Which strain along [0001] under uniaxial stress brings Ge3Sn (R3m) to the wanted density?

Our target is a density of 5.32 g/cm³ for Ge3Sn (R3m), within 0.01 g/cm³. We vary the strain along [0001] under uniaxial stress and calculate each setting with PET-MAD-S 1.6 in UPET 0.3.1. At present the workflow accepts just the settings -2, -1, 0, +1 and +2 %.

The first run, at 0 %, gives 5.35 g/cm³. The current value is too high, and stretching a crystal usually lowers its density. The next run therefore uses +2 % and returns 5.29 g/cm³.

A linear estimate from the last two runs puts the target near +1.0 %. We run the nearest available setting, +1 %, and get 5.32 g/cm³. The value is close enough to 5.32 g/cm³, so no further runs follow.